The strain along [0001] under uniaxial stress is adjusted until the volume per atom of ZrHf2Se5S (P3m1) lies within 0.020 Å³ of 24.929 Å³. Each run uses r2SCAN+rVV10 as implemented in the unnamed code. The available runs cover the settings -0.5, 0, +0.5 and +1 %. No other setting can be run.

The search begins at +0.5 %, which gives 24.974 Å³.

It is known that stretching a crystal usually gives it more volume. With the current value too high, this fixes the side on which the next setting lies. The run at −0.5 % gave 24.754 Å³.

The target lies between the results at −0.5 % and +0.5 %. The next run is therefore at 0 %, between the two. It gives 24.864 Å³.

The target of 24.929 Å³ is not reached within the tolerance by any available setting. It lies between the results for 0 % and +0.5 %, which are neighbours in the range. The result for +0.5 % is nearer, at 24.974 Å³. A linear estimate puts the target at about +0.30 %.

All runs are collected in the following table. They appear in the order in which they were carried out.

```
strain (%)  volume per atom (Å³)
0.5                       24.974
−0.5                      24.754
0                         24.864
```